Question: at which biaxial strain in the (0001) plane does the minimum direct gap of ScGa2InO6 (R3) come to 2.39 eV, within 0.03 eV? I answer it with PBE calculations in Quantum ESPRESSO 7.5. I can only run the calculation at 0, +1, +2 and +3 %.

I begin with 0 % and get 2.75 eV. Since the first run sat at an extreme setting and gave too high a value, only one direction is left to search. The next run used +2 %. It gave 2.38 eV. This is close enough to 2.39 eV. The search ends after two runs.